## Search for the shear strain between [110] and [001] at which SrTiO3 (cubic perovskite) reaches a target band gap

The band gap of SrTiO3 (cubic perovskite) is to reach 1.82 eV, within 0.01 eV, by choice of the shear strain between [110] and [001]. Runs use PBEsol in the unnamed plane-wave code. The settings open to calculation are 0, +1.12, +2.25 and +3.38 %, and no others.

At 0 % the result is 1.85 eV. The result of the first run, made at an end of the range, is too high. Only settings on one side are left, and +2.25 % comes next, giving 1.79 eV. A linear estimate through the last two results gives about +1.1 %. Nearest available is +1.12 %: 1.82 eV. That is close enough to the target, so the search stops here.